Calculations with PBE+D3(BJ) in Quantum ESPRESSO serve to locate the biaxial strain in its plane at which In2PBr (single layer) reaches a film height of 9.54 Å, within 0.01 Å. The available settings were limited to -1.2, 0, +1.2 and +2.4 %.

At +2.4 %, the first run yields 9.43 Å. With the first setting already at the limit of the range and its result too low, every remaining candidate lies on one side. Next in line is +1.2 %, with a result of 9.48 Å. A straight line through the last two runs reaches the target at about −0.2 %. The nearest available setting is 0 %, which gives 9.54 Å. That result lies close enough to 9.54 Å, so no further run is needed.